### Locating the pressure at which KLiMn3O6 (C2) reaches a target lattice parameter b

The target is a lattice parameter b of 8.31 Å for KLiMn3O6 (C2), with a tolerance of 0.01 Å. We vary the pressure and calculate each setting with PBEsol in VASP 6.6.1. We can run the calculation at 0, 4, 8 and 12 GPa, and at no other setting.

At 0 GPa, the first calculation gives 8.47 Å. The result so far is too high, and pressure usually shortens the lattice parameters. On that basis the search continues with 8 GPa, which returns 8.31 Å. This meets the target of 8.31 Å within the tolerance, so no further runs are needed.